Which of 9 crystals that contain magnesium has a Young's modulus of 48 GPa, within 6 GPa? The Young's modulus is calculated with SevenNet-0 in SevenNet 0.13.0, one candidate at a time.

For each candidate, the volume per atom is known from earlier calculations:

| candidate | volume per atom (Å³) |
|---|---|
| Na2MgGeO4 (C2/m) | 10.7 |
| Mg3ZnCd2Se3S3 (P31m) | 25.4 |
| YMgIr (Imma) | 20.2 |
| Mg3Sc2Al3InO12 (Cm) | 11.2 |
| Mg3CdSiSnO8 (R3m) | 11.4 |
| MgTiB4 (Pmmm) | 8.9 |
| Mg2Zn2SiGeO8 (Imm2) | 10.2 |
| Rb3NaMg4F12 (Im-3m) | 13.7 |
| MgAg (P3m1) | 19.4 |

In earlier results for crystals that contain magnesium, those whose volume per atom is larger mostly have a lower Young's modulus. The selection follows this rule, restricted to crystals that contain magnesium.

1. YMgIr comes first and gives 59 GPa.
2. Above target, so a larger volume per atom is needed. Mg3ZnCd2Se3S3, at 25.4 Å³, gives 47 GPa.

This crystal is the one sought, and the search ends after two runs.